### Screening crystals of space group P-3m1 that contain selenium for a target shear modulus

The aim of this search is to find which of 11 crystals of space group P-3m1 that contain selenium has a shear modulus of 24.42 GPa, within 0.80 GPa. The shear modulus is calculated for one candidate at a time with PBE in VASP. The formation energy of each candidate is known from earlier calculations and is listed below.

| candidate | formation energy (eV/atom) |
|---|---|
| MgCd2Se2S | -0.723 |
| CdPb2Te2Se | -0.417 |
| Cd2PbSe3 | -0.508 |
| AlInCu2Se4 | -0.363 |
| MgZn2Se2S | -0.677 |
| CdPb2Se3 | -0.532 |
| Mg3SeO2 | -1.916 |
| MgPb2Se2S | -0.756 |
| Mg2PbSe3 | -0.982 |
| MgSn2Se2S | -0.658 |
| Sn3TeSe2 | -0.388 |

Within crystals of space group P-3m1 that contain selenium, earlier results suggest that the shear modulus is mostly lower where the formation energy is higher. The candidates are chosen with this in mind.

1. The first candidate is MgPb2Se2S, whose shear modulus comes out as 27.62 GPa.
2. The result lies above the target. Accordingly, MgSn2Se2S was selected, whose formation energy of -0.658 eV/atom is higher. Its calculation yielded 27.79 GPa.
3. For MgSn2Se2S, the rule of thumb did not hold: the result moved away from the target. Evidently more than the formation energy is involved, and the search proceeds. As the value is too high, the search moved to a higher formation energy, taking Cd2PbSe3 (-0.508 eV/atom). The outcome was 24.61 GPa.

This crystal is therefore the one sought, and the search is concluded after three runs.